At which share of Sn replaced by Ge the density of states near the Fermi level of Sn (I4_1/amd) reaches 0.481 states/eV per atom, within 0.002 states/eV per atom, is determined below by a series of PBEsol calculations in Quantum ESPRESSO. The available runs are restricted to the settings 0, 25, 50, 75 and 100 %.

The initial run is made at 75 % and gives 0.434 states/eV per atom.

As the value is too low and its dependence on the setting is not yet known, the next run is placed at 50 %. It gives 0.443 states/eV per atom.

Since the last step did not go far enough, the setting is advanced to 0 %, which yields 0.480 states/eV per atom.

This meets the target within the tolerance, and the search is concluded.